The aim is to find the biaxial strain in the (010) plane that gives TiTaAl4 (Amm2) an in-plane stress of 4.1 GPa, within 0.5 GPa. This is worked out with a series of calculations using PBE in the unnamed plane-wave code. The choice is limited to the settings that can actually be calculated, namely -2, -1, +1 and +2 %.

To begin with, a run at +1 % gives 2.2 GPa. The value so far is too low. Since more stretching needs more tensile stress, the next setting to try is +2 %, which gives 4.2 GPa.

That is close enough, and the search ends. If we interpolate between the runs, exactly 4.1 GPa falls at about +1.95 %.